# Finding the biaxial strain in the (001) plane at which SiSe2 (Ibam) reaches a target in-plane stress

The task is to bring the in-plane stress of SiSe2 (Ibam) to 0.8 GPa, within 0.1 GPa, by changing the biaxial strain in the (001) plane. Each run is a MACE-MPA-0+D3(BJ) calculation in MACE. Only a fixed set of settings can be used. These are -3, -1.5, +1.5 and +3 %.

Our first calculation is at +1.5 %. It yields 0.5 GPa. The last run gives a value that is too low. The next setting follows from the fact that more stretching needs more tensile stress. It is +3 %, and it gives 0.8 GPa. It is within the tolerance. So two runs were enough to reach the target.